Search for the biaxial strain in the (001) plane that brings the mean nearest-neighbour distance of AlGaAg2Se4 (I-4) to 2.4690 Å, within 0.0009 Å. The values are calculated with PET-MAD-S 1.6 in UPET 0.3.1. The set of possible settings is fixed. It consists of -1.6, -0.8, 0, +0.8 and +1.6 %.

The first run is at 0 %. It gives 2.4674 Å. Because stretching a crystal usually moves its atoms apart and the current value is too low, the next setting to try is +1.6 %. This yields 2.4758 Å.

The results at 0 % and +1.6 % bracket the target. So +0.8 % is next. Result: 2.4717 Å. The search ends without a match. The target 2.4690 Å falls between the results for 0 % and +0.8 %, two neighbouring settings. Neither lies within the tolerance. 0 % comes closest, at 2.4674 Å. Linear interpolation puts the target near +0.30 %.